We look for the pressure at which CdPdSi (Fmmm) has a lattice parameter b of 7.9143 Å. A deviation of up to 0.0080 Å is accepted. Each run is a PBEsol calculation with VASP. Runs are only possible at 0, 1.5, 3 and 4.5 GPa.

We start at 0 GPa. The result is 7.9321 Å.

The search stands at a value that is too high. It is known that pressure usually shortens the lattice parameters. Following that, the next setting is 1.5 GPa. It gives 7.8909 Å. The target of 7.9143 Å lies between the results for 0 GPa and 1.5 GPa. These two settings are neighbours. Neither result falls within the tolerance. The nearest is 0 GPa, at 7.9321 Å. A linear estimate puts the matching setting at about 0.6 GPa.